The goal is a volume per atom of 12.86 Å³, within 0.01 Å³, for Sr2HfMnO6 (P4/mmm), and the setting we vary is the strain along [001] under uniaxial stress. All runs use PBE in VASP. Runs are only possible at the following settings: -3, -2, -1 and 0 %.

At -2 %, the first calculation yields 12.71 Å³.
Our current value is too low. Physics points the way here: stretching a crystal usually gives it more volume. Following that, we moved to -1 % and obtained 12.79 Å³.
A linear estimate based on the last two runs suggests about -0.1 %, so the next run is at 0 %, which comes out at 12.86 Å³.
That is close enough to the target of 12.86 Å³, and no further runs are needed.